Which of 10 crystals that contain zirconium has a minimum direct gap of 2.872 eV, within 0.080 eV? We calculate the minimum direct gap with AM05 in VASP, one candidate at a time. The geometry of each crystal comes from an earlier relaxation with r2SCAN, a separate method. The table below gives the mean atomic mass of each candidate, which we know beforehand.

| candidate | mean atomic mass (u) |
|---|---|
| ZrO2 (Pca2_1) | 41.1 |
| ZrHf2SnS8 (I-42m) | 68.6 |
| Zr2HfTiO8 (P2/m) | 44.7 |
| ZrHf2SnO8 (I-42m) | 57.9 |
| Zr2TiPb3O9 (Amm2) | 66.4 |
| Ba3ZrTi2O9 (P4mm) | 49.5 |
| CaZr2PbO6 (P4/mmm) | 52.6 |
| ZrO2 (I4_1/amd) | 41.1 |
| ZrHfPb2O6 (P4/mmm) | 78.0 |
| NaLaZr2O6 (P4/mmm) | 44.0 |

Earlier results tell us something helpful about crystals that contain zirconium: those with a higher mean atomic mass mostly have a smaller minimum direct gap. We let this guide the search.

The first candidate is ZrO2 (I4_1/amd), and its minimum direct gap comes out as 4.090 eV.

The result is above the target. Following the rule of thumb, we move to a higher mean atomic mass and choose ZrHf2SnO8 (57.9 u), which gives 3.850 eV.

To bring the value down toward the target, we try ZrHf2SnS8, with a higher mean atomic mass of 68.6 u. The result is 1.214 eV.

To bring the value up toward the target, we try Zr2TiPb3O9, with a lower mean atomic mass of 66.4 u. The result is 2.862 eV.

This crystal matches the target closely enough, and the search is complete.